Calculations with PBEsol in VASP determine the longitudinal speed of sound of 10 crystals of space group P4/mmm that contain palladium, one at a time, until one comes to 5.2 km/s, within 0.1 km/s.

The table lists the known mean atomic mass of every candidate.

| candidate | mean atomic mass (u) |
|---|---|
| PdPt | 150.8 |
| FePd3 | 93.8 |
| FePd | 81.1 |
| In2Pd | 112.0 |
| AuPd | 151.7 |
| ZnPd | 85.9 |
| InAu2Pd | 153.8 |
| PdRh | 104.7 |
| FeNiPd2 | 81.8 |
| VPd | 78.7 |

Earlier data on crystals of space group P4/mmm that contain palladium show that the longitudinal speed of sound is mostly lower where the mean atomic mass is higher. This holds for crystals of space group P4/mmm that contain palladium and directs the search.

A first calculation for VPd yields 6.2 km/s.

Too high, so the search moves to a higher mean atomic mass. In2Pd, with 112.0 u, gives 3.5 km/s.

By a straight line through the two latest results, the target lies near a mean atomic mass of 91.0 u. The nearest remaining candidate is FePd3, with 93.8 u, which gives 5.2 km/s.

This is the crystal sought. The search took three runs.